A search among crystals that contain germanium for a given minimum direct gap

This search covers 15 crystals that contain germanium. We seek a minimum direct gap of 3.369 eV within 0.100 eV. Each candidate is calculated in turn with r2SCAN in GPAW.

Earlier calculations give the mean nearest-neighbour distance of each candidate:

```
candidate,mean nearest-neighbour distance (Å)
HfNiGe (half-Heusler),2.520
KAgGeS3 (P2_1),2.409
Si2GeN4 (P2_1/m),1.748
MgGeP2 (I-42d),2.387
MgGeO3 (R-3c),1.795
GeO2 (rutile),1.880
TiGeO4 (Pnc2),1.869
HfGe (zinc blende),2.631
CdCu2GeSe4 (I-42m),2.440
ZnAg2GeS4 (I-42m),2.332
Ge2SiN4 (Pm),1.786
ZrPtGe (half-Heusler),2.670
TiSi2GeO8 (Immm),1.816
MgGe2TeO6 (Fm-3m),2.067
Si3Ge2Sn (P3m1),2.414
```

Among crystals that contain germanium, those with a larger mean nearest-neighbour distance mostly have a smaller minimum direct gap, according to earlier results. The search uses this trend. The first candidate is CdCu2GeSe4. Its minimum direct gap comes out at 0.146 eV. Since the value is too low, we try Si2GeN4. Its mean nearest-neighbour distance of 1.748 Å is smaller. The result is 4.479 eV. By a straight line through the last two points, the target lies near a mean nearest-neighbour distance of 1.925 Å. We take GeO2, with 1.880 Å, and obtain 2.323 eV. Linear estimate: a mean nearest-neighbour distance of about 1.816 Å. Nearest remaining candidate: TiSi2GeO8, at 1.816 Å. Result: 2.145 eV. Against expectation, TiSi2GeO8 moved the result away from the target. Mean nearest-neighbour distance is only part of the picture. The search continues. Since the value is too low, we try Ge2SiN4. Its mean nearest-neighbour distance of 1.786 Å is smaller. The result is 3.415 eV. This is the crystal sought. In total, five runs were made.